From a set of 11 crystals that contain potassium, a crystal with a maximum zone-centre phonon frequency without LO shift of 744.97 cm⁻¹ (tolerance 50.00 cm⁻¹) is sought. The calculations are carried out with PBEsol in Quantum ESPRESSO 7.5, for one candidate at a time. The mean nearest-neighbour distance of each candidate is known from earlier calculations and is listed below.

```
candidate  structure  mean nearest-neighbour distance (Å)
K2TeCl6        Fm-3m                                 2.77
KS3Cl            R3m                                 2.44
KBr         P6_3/mmc                                 3.20
K2CaC2O6        R-3m                                 1.66
KNaSe           Pnma                                 3.04
K3NaCr2O8      P-3m1                                 1.91
KTlI2          P-3m1                                 3.47
CsKCl2          R-3m                                 3.22
KNO3             R3m                                 1.56
K2TeO3           P-3                                 2.17
KLiS          P4/nmm                                 2.72
```

Earlier results for crystals that contain potassium show that those with a larger mean nearest-neighbour distance mostly have a lower maximum zone-centre phonon frequency without LO shift. This trend guides the choice of the next candidate.

Calculated first, KNO3 gives a maximum zone-centre phonon frequency without LO shift of 1364.88 cm⁻¹.

That is too high, so the next candidate has a larger mean nearest-neighbour distance: KS3Cl, at 2.44 Å. It gives 527.33 cm⁻¹.

The straight line defined by the last two results meets the target at a mean nearest-neighbour distance of approximately 2.21 Å. The next calculation is therefore for K2TeO3, whose mean nearest-neighbour distance of 2.17 Å is the closest available, and it gives 733.39 cm⁻¹.

The result is within the tolerance, and the search ends with this crystal.